The volume per atom of HfPd2 (I4/mmm) as a function of biaxial strain in the (001) plane

For HfPd2 (I4/mmm), we want the biaxial strain in the (001) plane at which its volume per atom equals 17.506 Å³ within 0.030 Å³. Runs with PBE in VASP settle this. The settings available for the runs were 0, +0.8, +1.6 and +2.4 %, and no others.

Starting with +1.6 %, we get 17.445 Å³. The value so far is too low. Since stretching a crystal usually gives it more volume, the next setting should lie on the side that corrects this, so we try +2.4 %, which gives 17.602 Å³. The settings +1.6 % and +2.4 % are neighbours, and the target of 17.506 Å³ lies between their results, yet neither result falls within the tolerance. The closer of the two is +1.6 %, with 17.445 Å³. A straight line between the two results reaches 17.506 Å³ at about +1.91 %.